ZrC (rock salt): adjusting pressure to reach a given lattice parameter a

Target: a lattice parameter a of 4.6129 Å for ZrC (rock salt), to within 0.0020 Å, by varying the pressure. Calculations were done with LDA in SIESTA. Only 0, 1.5, 3 and 6 GPa can be used as settings for the runs.

A first calculation at 0 GPa yields 4.6490 Å. Because pressure usually shortens the lattice parameters, a result that is too high calls for a move towards 3 GPa. That run gives 4.6311 Å.

Drawing a straight line through the last two results suggests about 6.1 GPa. The nearest setting we can use is 6 GPa, giving 4.6142 Å. That meets the tolerance, and the search finishes after three runs.